We look for the biaxial strain in the (001) plane that brings the minimum direct gap of Mg4SiSnO8 (F-43m) to 3.164 eV, with a tolerance of 0.008 eV. The calculations use PBEsol as implemented in VASP. Runs are only possible at the following settings: -2.4, -1.6, -0.8 and 0 %.

We start at −0.8 %, which gives 3.179 eV. The result lies above the target. To learn which way to go, we add a run at −2.4 %, which gives 3.252 eV. We went the wrong way, so the next run goes to 0 % instead. It gives 3.138 eV. Settings −0.8 % and 0 % are neighbours, and the target of 3.164 eV lies between their results. Both are outside the tolerance, so the search ends here without success. Of the two, −0.8 % is closer, at 3.179 eV. Joining the two results with a straight line suggests the target would be reached at about −0.51 %.